# Which of the crystals that contain potassium has the wanted volume per atom?

Here the question is which of 11 crystals that contain potassium has a volume per atom of 34.867 Å³, within 1.000 Å³. To answer it, I calculate the volume per atom with PBE in VASP, one crystal at a time. The table below gives the mean atomic mass of each candidate, which is known in advance.

| candidate | mean atomic mass (u) |
|---|---|
| RbK5NiBi5 (Pmmn) | 115.4 |
| K5Sr2Sb3 (I4/mmm) | 73.6 |
| K2HgSnI6 (P4/mmm) | 115.9 |
| K2FeAgH6 (P4/mmm) | 24.8 |
| KInSn (half-Heusler) | 90.9 |
| CsRbKScH6 (F-43m) | 30.8 |
| K4Ni7Si2 (R-3m) | 48.0 |
| KSn2 (cubic Laves) | 92.2 |
| Rb3KSeS4 (R3m) | 55.9 |
| K2Ba3Sr3 (R3m) | 94.1 |
| KNaAu4 (P6_3mc) | 141.7 |

Earlier results on crystals that contain potassium link a higher mean atomic mass to a larger volume per atom in most cases, and I rely on that when picking candidates.

First I calculate K2HgSnI6, which gives 46.053 Å³. That is too high, so I turn to a crystal with a lower mean atomic mass: KInSn, whose mean atomic mass is 90.9 u. It gives 34.926 Å³. This crystal meets the requirement, so no further candidates need to be checked.